Searching crystals that contain hafnium for a wanted minimum direct gap

Using WC in ABINIT, we calculate the minimum direct gap of 13 crystals that contain hafnium, one at a time, until we find one at 3.12 eV within 0.10 eV. For the geometry, we relied on structures that had already been relaxed with r2SCAN.

For every candidate, the mean atomic mass is known in advance and listed below.

\begin{tabular}{lrr}
\hline
candidate & structure & mean atomic mass (u) \\
\hline
HfSiO4 & P-42\_1m & 45.1 \\
Sr3HfSnO7 & I4mm & 56.0 \\
HfTi2Pb3O9 & Pm & 69.3 \\
HfGeO3 & cubic perovskite & 59.8 \\
HfSnO3 & cubic perovskite & 69.0 \\
Hf2GeN4 & P-3m1 & 69.4 \\
Sr2HfSnO6 & Fm-3m & 56.8 \\
HfSnO4 & P4/mmm & 60.2 \\
Sr2HfTiO6 & P4/mmm & 49.8 \\
HfPbO3 & cubic perovskite & 86.7 \\
Na2Hf3Cl8 & R3m & 66.5 \\
Zr2HfTiO8 & I-42m & 44.7 \\
Hf2CN4 & P-3m1 & 60.7 \\
\hline
\end{tabular}

Among crystals that contain hafnium, a higher mean atomic mass usually goes with a smaller minimum direct gap, according to earlier results. This helps us decide which candidate to try next. Starting with Na2Hf3Cl8, we find a minimum direct gap of 0.41 eV. The value lies below the target, so we turn to Zr2HfTiO8, whose mean atomic mass of 44.7 u is lower. It comes out at 3.62 eV. A straight line through the last two results puts the target at a mean atomic mass of about 48.1 u. Of the candidates left, Sr2HfTiO6 comes nearest (49.8 u), and it gives 2.11 eV. A linear estimate from the last two results suggests a mean atomic mass of roughly 46.4 u. HfSiO4, with 45.1 u, is the nearest candidate left, and its result is 3.07 eV. This crystal matches the target of 3.12 eV, so the search ends after four runs.